Tuning the mean nearest-neighbour distance of ScInN2 (R-3m) through the strain along [1-100] under uniaxial stress

Using PBE in VASP 6.6.1, we search for the strain along [1-100] under uniaxial stress at which the mean nearest-neighbour distance of ScInN2 (R-3m) equals 2.284 Å to within 0.001 Å. The calculations, however, can be carried out only at 0, +1.5, +3 and +4.5 %, so any answer has to come from among these settings.

The first run, at 0 %, gives 2.288 Å. The first run was made at one end of the range of settings, and its value came out too high. Only settings on one side of it are left to try, so we turn next to +1.5 %, which gives 2.284 Å. Since this is within the tolerance of the target, the search ends at this point.